Target for BaSr2Sn3O9 (P4/mmm): minimum direct gap of 2.051 eV, tolerance 0.030 eV. The setting varied is biaxial strain in the (001) plane. Calculations use PBEsol in ABINIT. The available settings are -1.6, -0.8, 0, +0.8 and +1.6 %, and no others can be run.

The first calculation, at 0 %, returns 1.814 eV.

The value is below target. To find the direction, a second run at +1.6 % gives 1.526 eV.

The last two runs put the target at about -1.32 % on a straight line. The closest setting, -1.6 %, gives 2.104 eV.

Next setting -0.8 %, between -1.6 % and 0 %. Result: 1.959 eV.

Between -1.6 % and -0.8 % there is no further setting, and neither hits 2.051 eV within tolerance. Best result: -1.6 %, at 2.104 eV. Interpolating linearly between the two gives about -1.31 % for the target.